### Matching a required formation energy within crystals of space group Fmmm

We search 12 crystals of space group Fmmm for a formation energy of -0.323 eV/atom within 0.040 eV/atom, running r2SCAN in the unnamed plane-wave code on one candidate after another. We already know the mean nearest-neighbour distance of each candidate from earlier calculations, listed here.

| candidate | mean nearest-neighbour distance (Å) |
|---|---|
| TaNbSi | 2.604 |
| Nb2W3 | 2.750 |
| HfMoSi | 2.612 |
| Nb3W2 | 2.755 |
| Ti3TaMn4 | 2.577 |
| TiMoSi | 2.542 |
| Ca2LiMg2B3N6 | 1.697 |
| W3Mo2 | 2.731 |
| TaMo2 | 2.716 |
| Ta2W3 | 2.751 |
| Cd3Br2Cl2F2 | 2.378 |
| ZrMoSi | 2.618 |

The choice draws on earlier results for crystals of space group Fmmm: where the mean nearest-neighbour distance is larger, the formation energy is mostly higher as well. The first calculation, for Ta2W3, returns a formation energy of -0.063 eV/atom. The result exceeds the target. We move to a smaller mean nearest-neighbour distance and take TaNbSi (2.604 Å), which yields -0.621 eV/atom. From the last two results, a linear estimate gives a mean nearest-neighbour distance of about 2.683 Å. The closest candidate left is TaMo2 (2.716 Å), which gives -0.091 eV/atom. A straight line through the last two results puts the target at a mean nearest-neighbour distance of about 2.667 Å. The closest remaining candidate is ZrMoSi, at 2.618 Å, and it gives -0.532 eV/atom. The search ends without a match. The results so far and the search rule put the wanted crystal at a mean nearest-neighbour distance between 2.618 Å and 2.716 Å, but no untried candidate falls in that range. The closest result belongs to ZrMoSi, at -0.532 eV/atom.